Among 14 crystals that contain aluminium, one is wanted with a volume per atom of 19.822 Å³, give or take 0.600 Å³. The volume per atom comes from SevenNet-0 calculations in SevenNet 0.13.0, run for one candidate at a time. To guide the choice, the mean atomic mass is known for all candidates:

```
candidate,structure,mean atomic mass (u)
AlCuAu,half-Heusler,95.8
LaScAl2O6,P-3m1,33.4
AlGa9In2N12,Cm,43.8
LuAlO3,Imma,50.0
LiAl,Fd-3m,17.0
La2VAlO6,P4/mmm,45.2
TaAlRu2,P4/mmm,102.5
AlB5Sb6,Cm,67.6
MnZnAl9Mo,P-6m2,38.3
AlAuTe2,P3m1,119.8
AlGa2As3,C222_1,65.2
AlRhMo,Pmmm,75.3
AlB2SbP2,P3m1,38.7
Al2SbAs,R3m,62.7
```

For crystals that contain aluminium, earlier results point to a simple pattern: the mean atomic mass and the volume per atom tend to rise together. A higher mean atomic mass mostly means a larger volume per atom, and the choice follows from that.

1. Starting with LaScAl2O6, the calculation gives 12.049 Å³.
2. That is below the target. Next comes AlB5Sb6, with a higher mean atomic mass of 67.6 u, and it gives 19.752 Å³.

The result falls within the tolerance, so this crystal is the answer and no more candidates need checking.